The task in this exercise is to find the share of In replaced by Al that brings the density of InSb (zinc blende) to 4.076 g/cm³, to within 0.060 g/cm³, using PBE as implemented in VASP 6.6.1. Calculations are available only at the following settings: 0, 25, 50, 75 and 100 %.

At 75 %, the first result is 4.477 g/cm³. This is too high. With one point we cannot tell which way to go, so a second run is made at 100 %. It gives 4.082 g/cm³. That value lies close enough to the target of 4.076 g/cm³, and the search stops after two runs.